## AlS (P6_3/mmc): finding the pressure that gives a chosen minimum optical phonon frequency

Which pressure gives AlS (P6_3/mmc) a minimum optical phonon frequency of 29.6 cm⁻¹, within 2.0 cm⁻¹? To find out, we ran HSE06+D3 calculations in VASP at several settings. We were able to run the calculations at 0, 1.5, 3 and 6 GPa, and at no other settings.

Starting at 0 GPa, we obtain 18.1 cm⁻¹. The starting setting was at one end of the range, and the value it produced is too low. This leaves only settings on one side to try. We therefore continue with 1.5 GPa, which yields 28.2 cm⁻¹. The result is close enough to the target of 29.6 cm⁻¹, and the search stops after two runs.